### How the strain along [1-100] under uniaxial stress can bring MgZn4O5 (P3m1) to a wanted volume per atom

In this section I look for the strain along [1-100] under uniaxial stress that brings the volume per atom of MgZn4O5 (P3m1) to 12.470 Å³, within 0.006 Å³, with calculations done in UPET at the PET-OMat-S level. Only the settings 0, +1, +2 and +3 % were available for the runs.

I started with a run at 0 %, which gives 12.376 Å³.

It is known that stretching a crystal usually gives it more volume. As the current value was too low, this pointed towards +2 %, and that run returned 12.451 Å³.

The previous step went the right way without getting far enough, and so the next run at +3 %, further on, gives 12.483 Å³.

Neither +2 % nor +3 % meets the tolerance, although the target of 12.470 Å³ lies between their results and the two settings are neighbours. The closest result is 12.483 Å³, from +3 %. Drawing a straight line between both results gives about +2.6 % for the target.